# Which of the crystals that contain platinum had the Debye temperature we wanted

We had 11 crystals that contain platinum and wanted one with a Debye temperature of 347 K, give or take 6 K. Each candidate took its own PET-MAD-S 1.6 calculation in UPET, one after the other.

The table below gave the mean nearest-neighbour distance for every candidate, taken from earlier calculations.

| candidate | mean nearest-neighbour distance (Å) |
|---|---|
| AuPt (WC type) | 2.795 |
| Pd2Pt2Si3Ge (Pm) | 2.441 |
| PtGe4 (Ccce) | 2.573 |
| ZnPt (P4/mmm) | 2.657 |
| AgPt (P4/mmm) | 2.812 |
| YPt3 (Cu3Au type) | 2.904 |
| PtIrW2 (Pmm2) | 2.738 |
| PdPtPbSb (P3m1) | 2.759 |
| Pt2WMo (Pm) | 2.747 |
| PtIrMo6 (P-4m2) | 2.550 |
| TiPtGe2 (Pmn2_1) | 2.566 |

The choice was guided by earlier results for crystals that contain platinum, where those with a larger mean nearest-neighbour distance mostly had a lower Debye temperature.

1. First up was PtIrMo6. Its Debye temperature was 329 K.
2. It was too low, so we went for a crystal with a smaller mean nearest-neighbour distance. That was Pd2Pt2Si3Ge, at 2.441 Å, and it came out at 345 K.

That matched 347 K, which made this the crystal we had been after.